Which of 8 crystals of space group P2_1/m has a band gap of 0.86 eV, within 0.10 eV? We calculate the band gap for one candidate at a time with PBEsol in CP2K.

The mean nearest-neighbour distance of every candidate is already known from earlier calculations. The table below collects these values.

```
candidate  mean nearest-neighbour distance (Å)
Hf2GeN4                                 1.9498
Pt2SiGe                                 2.4505
ZrTi3Si4                                2.5023
KClO3                                   1.7887
TiIrSi2                                 2.4279
HfTiO4                                  1.8783
GeSn2N4                                 1.9448
Zr2TiN3                                 2.1884
```

Earlier results for crystals of space group P2_1/m show that those with a larger mean nearest-neighbour distance mostly have a smaller band gap, which helps guide the choice here. The search opens with HfTiO4, and its band gap is 3.52 eV. Too high, so a larger mean nearest-neighbour distance is called for. The next choice is Zr2TiN3, at 2.1884 Å, and it yields 0.00 eV. Too low, so a smaller mean nearest-neighbour distance is called for. The next choice is Hf2GeN4, at 1.9498 Å, and it yields 1.46 eV. Where does this leave the search? Judging by the results and the rule used to choose candidates, the wanted mean nearest-neighbour distance lies between 1.9498 Å and 2.1884 Å. None of the remaining candidates sits in that window, so the search ends after three runs. The best we found was 1.46 eV for Hf2GeN4.